The search runs over 11 films with (100) faces that contain sulfur. The target electron affinity is 3.16 eV, within 0.09 eV. One candidate at a time gets a PBE calculation in GPAW. First, the known values. Earlier calculations give each candidate's band gap, as listed here.

```
candidate       crystal structure                    film  band gap (eV)
ZnCd2S3(100)                I-4m2                   6.1 Å           1.79
TlBiSeS(100)                 C2/m                  15.1 Å           0.79
Al2SeS(100)                Pmn2_1                   3.7 Å           2.18
Sn2SeS(100)                Pmn2_1                   8.2 Å           0.95
Si3SO5(100)                     –  13 Å, S at the surface           0.74
Li3PSe2S2(100)            P-42_1m                  15.4 Å           1.86
GaCuS2(100)                Pmn2_1                   7.5 Å           1.22
In2SeS2(100)                   C2                  19.8 Å           0.43
Sn3S2O4(100)                    –   7 Å, S at the surface           0.32
Zn3Te2S(100)                I-4m2                   6.3 Å           1.38
Pb2SeS(100)                  Pmmn                   4.3 Å           1.65
```

For films with (100) faces that contain sulfur, a larger band gap mostly goes with a smaller electron affinity. That is what earlier results show. So it guides which candidate we pick. We calculate In2SeS2(100) first and get 5.50 eV. The result is too high, so the next band gap should be larger. Al2SeS(100) has 2.18 eV. It gives 3.17 eV. This is close enough to 3.16 eV. So this crystal is the one we wanted.